Which of these 14 sheets that contain bromine has an electron affinity of 3.8 eV, within 0.1 eV? We find out by calculating one candidate after another with HSE06 in VASP. Structure relaxation was done separately, with PBEsol.

For every candidate, the band gap is available from earlier calculations. They are listed below.

| candidate | band gap (eV) |
|---|---|
| Na2ReI4Br2 | 2.5 |
| GeBr2 | 3.2 |
| CdGeBr6 | 2.7 |
| LiSbBr4 | 2.8 |
| CdBr2 | 4.6 |
| Pb2BrN | 1.5 |
| Sb2BrClO2 | 2.7 |
| MgBr2 | 6.1 |
| Ge2IBr3 | 2.9 |
| SnBr2 | 3.0 |
| CuSbBr4 | 1.9 |
| SbBrO | 2.6 |
| BiSBr | 2.4 |
| Mg3BrCl5 | 7.0 |

For sheets that contain bromine, earlier results point one way: a larger band gap mostly comes with a smaller electron affinity. The choice of candidate follows this.

First candidate: SbBrO. Its electron affinity comes out at 4.7 eV. Above target. Next is CdBr2, with a larger band gap of 4.6 eV. Result: 3.4 eV. Too low, so we go to a smaller band gap: GeBr2 (3.2 eV), which gives 3.8 eV. That settles it. This crystal is the one looked for.